**Biaxial strain in the (0001) plane as a route to a target mean nearest-neighbour distance in Ti3NiCu2S8 (R-3m)**

Which biaxial strain in the (0001) plane gives Ti3NiCu2S8 (R-3m) a mean nearest-neighbour distance of 2.293 Å, within 0.001 Å, is determined here by calculations with CHGNet 0.3.0 in the chgnet package. Runs could be performed at -1.6, -0.8, 0, +0.8 and +1.6 % and at no other settings.

To begin with, a run at +0.8 % gives 2.309 Å.

Here the value was too high, and stretching a crystal usually moves its atoms apart. The next setting chosen on that basis was 0 %, giving 2.302 Å.

By a linear estimate from the last two runs, the target lies at about -1.03 %. At -0.8 %, the nearest setting available, the value is 2.295 Å.

Going further in the same direction, a run at -1.6 % gives 2.289 Å.

Between -1.6 % and -0.8 %, which are neighbours among the available settings, the target of 2.293 Å is crossed, yet both results miss the tolerance. Of these, -0.8 % comes closest at 2.295 Å. Linear interpolation places the target near -1.07 %.

Below, each of the runs described in this section is listed in the order in which it was made.

```
strain (%)	mean nearest-neighbour distance (Å)
0.8	2.309
0	2.302
-0.8	2.295
-1.6	2.289
```